The question here is at which share of Se replaced by S the volume per atom of Tl3AsSe3 (R3m) reaches 29.425 Å³, to within 0.100 Å³. We answer it with r2SCAN calculations in VASP. The available settings are 0, 33.3, 66.7 and 100 %. Any answer therefore has to be one of these values.

At 66.7 %, the starting point, the calculation yields 28.558 Å³.

The value is below the target. With only one point we cannot yet say in which direction to move, so we try 100 % next and get 27.630 Å³.

A straight line through the last two runs reaches the target at about 36 %. The nearest available setting is 33.3 %, which gives 29.384 Å³.

This result meets the target within the tolerance, so we stopped the search at this point.